For HfNiSi (half-Heusler), we look for the strain along [001] under uniaxial stress at which the density comes to 9.290 g/cm³, within 0.007 g/cm³. Each run is a calculation with PBEsol in GPAW. Calculations are available only at the following settings: 0, +0.75, +1.5 and +2.25 %.

At 0 %, the first calculation gives 9.344 g/cm³. The value so far is too high. Since stretching a crystal usually lowers its density, the next setting should lie on the side this indicates, so we try +0.75 %. It gives 9.311 g/cm³. A linear estimate from the last two runs puts the target at about +1.23 %. The nearest setting we can use is +1.5 %, and it gives 9.278 g/cm³. Neither +0.75 % nor +1.5 % reaches 9.290 g/cm³ within the tolerance, although the target lies between their results and no setting lies between them. We therefore report +1.5 %, with 9.278 g/cm³, as the closest. Linear interpolation suggests the target would be met at about +1.23 %.

The following table gathers every run from this section, in the order in which it was performed.

| strain (%) | density (g/cm³) |
|---|---|
| 0 | 9.344 |
| 0.75 | 9.311 |
| 1.5 | 9.278 |